The aim is to identify which of 14 crystals of space group P-6m2 has a shear modulus of 100.4 GPa within 4.0 GPa. Candidates are calculated one after another with MACE-MPA-0 in MACE.

Below, each candidate is listed with its mean nearest-neighbour distance from earlier calculations.

```
candidate	mean nearest-neighbour distance (Å)
MnBC	1.87
TiMnFe4	2.45
ZrTaAlC	2.39
Y2Te2Se	2.97
BaCdPt	3.02
Ni3Ag3Sn2	2.77
Mn2Co2SiGe	2.38
LiCo6B4	2.10
Y2GaInS6	2.54
Co2NiPd	2.52
CdCu2Sn	2.62
In2CuGeO6	1.97
MnCoRh6	2.66
Ta6AlSiC4	2.28
```

Among crystals of space group P-6m2, earlier results show that the shear modulus is mostly lower where the mean nearest-neighbour distance is larger. The candidates are chosen with this in mind.

A first calculation is made for Mn2Co2SiGe, yielding 70.8 GPa. This result is below the target, so a crystal with a smaller mean nearest-neighbour distance is taken next: LiCo6B4, whose mean nearest-neighbour distance is 2.10 Å. It gives 100.1 GPa. This is within the tolerance around the target of 100.4 GPa, so this crystal is the one sought. The search is ended after two runs.